Using r2SCAN+rVV10 in VASP, I calculate the electron affinity of 9 single layers that contain selenium one at a time until one gives 5.8 eV within 0.1 eV. The crystal structures had been relaxed with PBEsol before these calculations. The band gap of each candidate is known from earlier calculations and is listed below.

```
candidate    band gap (eV)
BiSbSe3                0.9
BiSb3Se6               0.8
In2Se3                 0.7
Bi4Se3S3               1.3
HfPtSe4                0.8
HfSe2                  0.8
PbSe                   1.6
TaNbSe2S2I4            1.6
InSe                   2.1
```

Earlier results for single layers that contain selenium show that those with a larger band gap mostly have a smaller electron affinity. I used this to choose among the candidates.

1. Starting with PbSe, I obtain an electron affinity of 3.0 eV.
2. That is too low, so I take a crystal with a smaller band gap next: In2Se3, with 0.7 eV. It gives 5.8 eV.

In2Se3 gives 5.8 eV and so meets the target of 5.8 eV, after two runs in all.